Here the search runs over 8 crystals that contain germanium, seeking a formation energy of −2.6866 eV/atom within 0.1000 eV/atom. We compute one candidate at a time, with MACE-MPA-0+D3(BJ) in MACE 0.3.16.

The table below gives the known mean atomic mass of each candidate.

\begin{tabular}{lrr}
\hline
candidate & structure & mean atomic mass (u) \\
\hline
Ge2SnS5O & P1 & 48.9 \\
ZrSi3Ge2O12 & P1 & 28.5 \\
ZnGeO3 & Amm2 & 37.2 \\
PbGeO3 & Cmcm & 65.6 \\
GeBiTe3 & R-3 & 132.9 \\
GeO2 & P4\_12\_12 & 34.9 \\
HfSi4GeO12 & C2 & 30.9 \\
Zn4Si3GeSb8 & P-4 & 87.0 \\
\hline
\end{tabular}

Among crystals that contain germanium, a higher mean atomic mass has mostly gone together with a higher formation energy in earlier results, and we use this to choose. For the first candidate, Ge2SnS5O, the calculation gives −0.5495 eV/atom. The result lies above the target. We therefore move to ZrSi3Ge2O12, with a lower mean atomic mass of 28.5 u, and obtain −2.6284 eV/atom. This result is within the tolerance of the target value, so the search stops, having needed two runs.